# Finding the strain along [001] under uniaxial stress at which Al2Ga3AsP4 (Cm) reaches a target band gap

The band gap of Al2Ga3AsP4 (Cm) should come to 1.399 eV, within 0.007 eV. Calculations in CP2K with LDA show at which strain along [001] under uniaxial stress this happens. All structures were relaxed with PBEsol before these calculations. Runs are possible only at 0, +1, +2 and +3 %.

Starting at +2 %, the calculation returns 1.313 eV. That is too low. One run does not show which way to go, so a second run follows at +1 %. It gives 1.361 eV. A straight line through the last two runs reaches the target near +0.2 %. The nearest available setting is 0 %, which gives 1.396 eV. This meets the target of 1.399 eV within the tolerance, and the search stops.